# Picking a crystal by its density from crystals that contain iridium

Task: among 14 crystals that contain iridium, find one with a density of 6.1 g/cm³ ± 0.4 g/cm³. Each candidate is calculated separately with MACE-MPA-0 in MACE.

For all candidates, the mean atomic mass is known in advance:

```
candidate   structure  mean atomic mass (u)
Co5NiIr2         C2/m                    92
TiIr3Ru3Mo       P4mm                   128
Al9CuAgIr        P4mm                    51
CeIr2P2        P4/nmm                   117
Co2NiIr          P3m1                    92
CoIr            P-3m1                   126
Co2IrRuSi4         Pm                    65
SrYIr4C4         F222                    99
Co2IrRuSi8       Pmmm                    53
ScVIr6B         F-43m                   140
Al3NiIrRu        P3m1                    72
Al3NiRhIr        P3m1                    72
Ir5Sn7           I4mm                   149
NiIrRu2          P3m1                   113
```

Earlier results for crystals that contain iridium show that those with a higher mean atomic mass mostly have a higher density. This guides the choice of candidates.

Starting with Co2NiIr, the density comes out at 12.6 g/cm³. The value exceeds the target, so the next candidate has a lower mean atomic mass. Al9CuAgIr, at 51 u, gives 5.5 g/cm³. From the last two results, a linear estimate puts the target near a mean atomic mass of 54 u. The next candidate is therefore Co2IrRuSi8, with 53 u. It gives 6.2 g/cm³. This is the crystal that was looked for. Total: three runs.